Calculations with HSE06 in VASP 6.6.1 are used to find, among 13 crystals that contain tellurium, a crystal whose band gap equals 0.6 eV to within 0.1 eV. Only one candidate is calculated at a time. The structures used here were obtained from a previous relaxation with r2SCAN. The mean atomic mass of each candidate is already known and is listed in the following table.

```json
[
  {"candidate": "Mg2TeSe", "structure": "I-42d", "mean atomic mass (u)": 63.8},
  {"candidate": "Ge3Sb2Te3SeS2", "structure": "Cm", "mean atomic mass (u)": 89.8},
  {"candidate": "Mg4PbTe4Se", "structure": "R3m", "mean atomic mass (u)": 89.4},
  {"candidate": "Zn3Te2Se", "structure": "Imm2", "mean atomic mass (u)": 88.4},
  {"candidate": "Mg2ZnCdTe4", "structure": "P3m1", "mean atomic mass (u)": 92.1},
  {"candidate": "Cd5HgTe3S3", "structure": "P3m1", "mean atomic mass (u)": 103.5},
  {"candidate": "Hg5Te4Se", "structure": "I4/mmm", "mean atomic mass (u)": 159.2},
  {"candidate": "Zn3Hg2TeS4", "structure": "R3m", "mean atomic mass (u)": 85.3},
  {"candidate": "Bi4TeSeO4", "structure": "Cmmm", "mean atomic mass (u)": 110.6},
  {"candidate": "Mg3Be2CdTe6", "structure": "Cm", "mean atomic mass (u)": 80.7},
  {"candidate": "Cd3TeS2", "structure": "C2/m", "mean atomic mass (u)": 88.2},
  {"candidate": "Pt2TeSe", "structure": "P4/mmm", "mean atomic mass (u)": 149.2},
  {"candidate": "Ag2HgGeTe3Se", "structure": "Cm", "mean atomic mass (u)": 118.8}
]
```

Among crystals that contain tellurium, earlier results indicate that the band gap is mostly smaller where the mean atomic mass is higher. This trend was used in selecting candidates.

For Mg3Be2CdTe6, the first candidate, the band gap is calculated to be 2.9 eV.

Since the value is too high, the search moves to a higher mean atomic mass. For Pt2TeSe, with 149.2 u, 0.0 eV is obtained.

A crystal with a lower mean atomic mass is required because the result lies below the target. Bi4TeSeO4, with a mean atomic mass of 110.6 u, is calculated next and gives 0.7 eV.

This is within the tolerance of the target, 0.6 eV, and this crystal is therefore identified as the one sought. The search ended after three runs.